## Identifying, among crystals that contain oxygen, a crystal of given refractive index at 589 nm with excitons

Which of 12 crystals that contain oxygen has a refractive index at 589 nm with excitons of 1.96, within 0.02, is determined by calculating the refractive index at 589 nm with excitons of one candidate at a time with HSE06+BSE in VASP. Structural relaxation preceded the calculations and was carried out with HSE06.

Known values of the mean atomic mass are available for all candidates and are given in the following table.

| candidate | structure | mean atomic mass (u) |
|---|---|---|
| NaGaO2 | R-3m | 31.18 |
| ZnGeO3 | R-3 | 37.20 |
| CaHf2PbO6 | Imm2 | 70.03 |
| PNO | I2_12_12_1 | 20.33 |
| Ba2Al3InO8 | P3 | 42.74 |
| PbZrO3 | Imma | 69.28 |
| ZrTiO4 | I-4m2 | 33.85 |
| Sc2InCu3O6 | C2/m | 40.95 |
| GaAsO3 | R3m | 38.53 |
| Mg2HfTiO6 | R3 | 37.10 |
| CaGe2O5 | C2/c | 33.17 |
| BaGa2O4 | P6_322 | 48.68 |

The selection relies on a trend seen in earlier results for crystals that contain oxygen: a higher mean atomic mass mostly accompanies a higher refractive index at 589 nm with excitons.

The search begins with Mg2HfTiO6, which gives 2.12. This is above the target, so a crystal with a lower mean atomic mass is taken next: NaGaO2, with a mean atomic mass of 31.18 u. It gives 1.95. With this result the target of 1.96 is met within the tolerance, and the search among the crystals ends here.